For MoS2 (single layer), the goal is a minimum direct gap of 1.503 eV, with a tolerance of 0.020 eV. The setting to vary is the biaxial strain in its plane, and each run is an r2SCAN calculation in GPAW 26.7.0. The available runs cover -1.2, 0, +1.2 and +2.4 % and nothing in between.

The search opens at 0 %, where the result is 1.757 eV. The value is above the target. One point gives no direction, so we try +1.2 % next and get 1.625 eV. Drawing a straight line through the last two points puts the target near +2.3 %. The closest setting we can use is +2.4 %, and it yields 1.504 eV. This result falls inside the tolerance, and the search stops here.